Search over 13 crystals of space group R-3 for a band gap of 1.42 eV, within 0.20 eV. Method: revTPSS. Program: VASP. One candidate per run. Before these calculations, all structures had been relaxed with PBEsol. For every candidate, the mean atomic mass is already known. It is listed below.

```
candidate,mean atomic mass (u)
La2ScAlO6,45
InBiO3,74
LaCd2SbO6,58
NbVIn2O6,47
Li8PbO6,24
Li2NbSbO6,32
LiVF3,23
Li8GeO6,15
LiNbBr6,72
CoSnO3,45
Mo6SnS8,63
CaMgSi2O6,22
Li2NbBiO6,41
```

For crystals of space group R-3, earlier results indicate that the band gap is mostly smaller where the mean atomic mass is higher. The search uses this to decide which candidate to try. Starting with NbVIn2O6 gives a band gap of 0.00 eV. Below the target. A lower mean atomic mass is needed, so Li2NbSbO6 comes next, with 32 u. Its result is 2.98 eV. By a straight line through the two latest results, the target lies near a mean atomic mass of 40 u. Li2NbBiO6 is closest among the rest, at 41 u, and gives 1.60 eV. This crystal meets the target. Done.